The aim is to find the strain along [1-100] under uniaxial stress at which the transverse strain of Al2CS (R-3m) reaches -0.07 %, within 0.01 %. Calculations with PBE in SIESTA 5.4.2 are used to answer this. Calculations are available only at the settings -1, -0.5, +0.5 and +1 %.

Starting at -1 %, the calculation produces 0.14 %. The value so far is too high. Since a crystal that is stretched in one direction usually shrinks across it, the next run used +0.5 %, which gave -0.07 %. Since this value is within the tolerance of the target value, no further runs are needed.